### Biaxial strain in the (001) plane that gives Co2NiSe4 (spinel) the wanted mean nearest-neighbour distance

At which biaxial strain in the (001) plane does the mean nearest-neighbour distance of Co2NiSe4 (spinel) come to 2.297 Å? The answer is found by calculations with PET-OMat-S in UPET. A deviation of up to 0.001 Å is accepted. The available settings are limited to -3, -2, -1 and 0 %.

The search starts at 0 %. The result is 2.325 Å.

The current value is too high. It is known that stretching a crystal usually moves its atoms apart. The search therefore moves to −1 %, which gives 2.315 Å.

Fitting a straight line to the last two runs gives an estimate of −2.8 %. The run is made at −3 %, the nearest available setting. The result is 2.297 Å.

This value lies within the tolerance. The search is complete after three runs.

All runs from this workflow are collected in the following table. They appear in the order of execution.

```
strain (%)	mean nearest-neighbour distance (Å)
0	2.325
-1	2.315
-3	2.297
```